This report follows a search among 14 crystals that contain scandium. The target is a minimum direct gap of 4.64 eV within 0.20 eV, and we calculate each candidate with PBEsol in VASP 6.6.1. Earlier calculations give the formation energy for each candidate, as the table lists.

```
candidate,structure,formation energy (eV/atom)
YSc3B2N6,Cm,-1.34
Y3Sc2InN6,P-3m1,-1.58
ScInB4N6,P3m1,-0.51
CsScI4,Cmmm,-1.48
YScTaNbO8,P2,-3.27
Sc2HfO5,Cmc2_1,-3.66
ScInN2,P-6m2,-0.88
Sc2AlGa3PN5,P3,-1.04
ScGa3O6,P-3m1,-2.34
Sc2AlBiO6,P-6m2,-2.63
Sc2AlN3,I-4m2,-1.57
YSc2AlO6,R-3,-3.40
ScAl2GaO6,I-42m,-2.67
Rb2ScTlCl6,Fm-3m,-1.87
```

Earlier results for crystals that contain scandium show that those with a higher formation energy mostly have a smaller minimum direct gap, and this guides the choice.

For Sc2AlGa3PN5, the first candidate, we get 2.28 eV. The last value lies below the target, so the next candidate needs a lower formation energy. We choose ScAl2GaO6 (-2.67 eV/atom), which gives 2.19 eV. For ScAl2GaO6, the value moves the wrong way despite its formation energy. So formation energy is not the only factor, and the search continues. We are below the target and move to a lower formation energy: Sc2HfO5, at -3.66 eV/atom, yields 4.67 eV. This is the crystal in question, and the search ends after three runs.